Which biaxial strain in the (001) plane sets the density of BaTiO3 (Amm2) to a given value

Target: density of BaTiO3 (Amm2) equal to 5.694 g/cm³ within 0.020 g/cm³, varying biaxial strain in the (001) plane. Method PBE, code CP2K 2026.2. There are no runs outside -2.4, -1.2, 0, +1.2 and +2.4 %, so intermediate settings cannot be checked.

Starting at 0 % gives 5.735 g/cm³. The value so far is too high. Since stretching a crystal usually lowers its density, the next setting to try is +1.2 %, which gives 5.630 g/cm³. Neither 0 % nor +1.2 % gets within the tolerance, although the two are neighbours and their results enclose 5.694 g/cm³. Closest: 0 % (5.735 g/cm³). If the value varied linearly between them, the target would be reached at about +0.5 %.